This search covers 16 crystals that contain nickel. The aim is a Debye temperature of 309 K, with a tolerance of 6 K, and the Debye temperature is computed with EAM in LAMMPS 22 Jul 2025 for one candidate at a time.

For each candidate, the volume per atom is known from previous calculations, as listed below.

```json
[
  {"candidate": "CoNiCu2", "structure": "Cmmm", "volume per atom (Å³)": 11.4},
  {"candidate": "FeNi3Pt4", "structure": "P4mm", "volume per atom (Å³)": 12.7},
  {"candidate": "FeNiPd", "structure": "Imm2", "volume per atom (Å³)": 12.6},
  {"candidate": "FeCoNi2", "structure": "R-3m", "volume per atom (Å³)": 11.1},
  {"candidate": "FeCoNi2Pt4", "structure": "Pmmm", "volume per atom (Å³)": 12.7},
  {"candidate": "CoNi2PdPt", "structure": "Pc", "volume per atom (Å³)": 12.6},
  {"candidate": "CoNi2Pt12", "structure": "I4/m", "volume per atom (Å³)": 14.1},
  {"candidate": "Co5Ni2Cu", "structure": "P3m1", "volume per atom (Å³)": 11.2},
  {"candidate": "FeCo2Ni", "structure": "I-4m2", "volume per atom (Å³)": 11.2},
  {"candidate": "Ni2Mo3", "structure": "C2/m", "volume per atom (Å³)": 14.3},
  {"candidate": "Co2NiPd", "structure": "P-6m2", "volume per atom (Å³)": 12.2},
  {"candidate": "Co10NiCu", "structure": "P3m1", "volume per atom (Å³)": 11.2},
  {"candidate": "Fe2Co2Ni3Pd", "structure": "Pmm2", "volume per atom (Å³)": 11.7},
  {"candidate": "Fe3Co3Ni2", "structure": "Pmmm", "volume per atom (Å³)": 11.3},
  {"candidate": "Co3NiCu2", "structure": "C2/m", "volume per atom (Å³)": 11.3},
  {"candidate": "FeNiPdPt", "structure": "P2/m", "volume per atom (Å³)": 12.8}
]
```

A useful guide comes from earlier results for crystals that contain nickel: where the volume per atom is larger, the Debye temperature is mostly lower.

A first run for FeCo2Ni yields 384 K. The result is above the target, which points to a crystal with a larger volume per atom. Next is FeNiPd (12.6 Å³), giving 310 K. This crystal is the one we were looking for, so the search stops here.